### Screening crystals that contain tungsten by phonon-limited resistivity at 300 K

Calculations with the unnamed plane-wave code, using PBEsol, are performed candidate by candidate in order to find which of 10 crystals that contain tungsten has a phonon-limited resistivity at 300 K of 23 μΩ cm, within 2 μΩ cm. Earlier calculations give the Drude plasma energy of each candidate, as listed in the table below.

```
candidate  structure  Drude plasma energy (eV)
IrW           P4/mmm                     7.383
W2SiB          P-6m2                     4.798
WMoN             R3m                     4.695
W2Si3Ge         P4mm                     2.772
TiTaAlW         P4mm                     3.044
CoNiW2          Pmmm                     5.649
VWGe4         P4/mmm                     3.517
TaW2Mo        P4/mmm                     6.997
WP2             C2/m                     2.833
Ti2CuW        P4/mmm                     4.791
```

Earlier results for crystals that contain tungsten show that those with a higher Drude plasma energy mostly have a lower phonon-limited resistivity at 300 K, and this guides the choice of candidate.

The calculation for TaW2Mo, the first candidate, yields 4 μΩ cm. Being too low, the result points towards a lower Drude plasma energy. The choice falls on W2SiB (4.798 eV), which gives 38 μΩ cm. A linear estimate places the target at a Drude plasma energy of about 5.768 eV, and the remaining candidate nearest to it is CoNiW2, whose Drude plasma energy is 5.649 eV. Its result is 12 μΩ cm. Taken together, the results so far and the rule that guided the search require the sought crystal to have a Drude plasma energy between 4.798 eV and 5.649 eV, yet none of the candidates still untried falls within that interval. The closest result, 12 μΩ cm, was that of CoNiW2.